Using G0W0@PBE in VASP, we look for the strain along [1-100] under uniaxial stress at which BN (P6_3/mmc) has a minimum direct gap of 5.042 eV, give or take 0.010 eV. The relaxation of the structures was carried out with rev-vdW-DF2, before the calculations reported here. Only the settings -1, 0, +1 and +2 % can be used for runs.

The search begins with a run at 0 %, which gives 5.110 eV.

The value is too high. With only one run we cannot tell the direction, so we try +1 % next and get 5.061 eV.

The last step went the right way but not far enough, so the next run is at +2 %, further on. It gives 5.013 eV.

The target of 5.042 eV lies between the results for +1 % and +2 %, which are neighbouring settings, but neither result is within the tolerance. The closer of the two is +1 %, with 5.061 eV. A straight line between the two results reaches the target at about +1.4 %.